### Target band gap within crystals that contain cadmium

Goal: find which of 15 crystals that contain cadmium has a band gap of 0.7 eV, within 0.1 eV. We calculate the band gap one candidate at a time with GLLB-SC in GPAW. All geometries had been relaxed with PBE before this step.

For guidance, the mean atomic mass of each candidate, already known:

| candidate | mean atomic mass (u) |
|---|---|
| Zn2CdSeS2 (Imm2) | 64.38 |
| MgCdTe2 (R3m) | 97.98 |
| Cd4TeSeS2 (Pm) | 90.04 |
| MgZnCd2Te3Se (Pm) | 97.03 |
| CdPbS2 (P3m1) | 95.93 |
| Ga2CdSe4 (I-4) | 81.11 |
| Zn3CdSe4 (Pmm2) | 78.05 |
| Cd4HgTe5 (Imm2) | 128.82 |
| Mg2Cd2P2BrCl (C2) | 56.34 |
| BeCd2TeSe2 (P3m1) | 86.56 |
| Cd8Te3Se4S (P3m1) | 101.88 |
| Zn2Cd4Te3Se3 (Cm) | 100.01 |
| ZnCdSn2O6 (R3) | 51.12 |
| MgZn4CdSe2S4 (C222) | 57.03 |
| Cd3HgTe4 (Pm) | 131.03 |

Among crystals that contain cadmium, a higher mean atomic mass mostly goes with a smaller band gap in earlier results. We use that to guide the choice. The first run is MgCdTe2, giving 2.2 eV. Since the value exceeds the target, the next candidate is Cd3HgTe4, whose mean atomic mass is higher at 131.03 u. Its result is 0.6 eV. This one fits 0.7 eV within the tolerance, so the search ends here after two runs.